We look for the biaxial strain in the (0001) plane that brings the density of states near the Fermi level of FePd (NiAs type) to 0.80 states/eV per atom, with a tolerance of 0.01 states/eV per atom, using PBEsol calculations in VASP. Calculations can only be run at the following settings: -2, -1, 0, +1 and +2 %.

We start at 0 %, which gives 0.77 states/eV per atom. Since the value is too low and one run cannot indicate the direction, we try +1 % next. This gives 0.80 states/eV per atom. As this falls within the tolerance, we stop the search, having made two runs in total.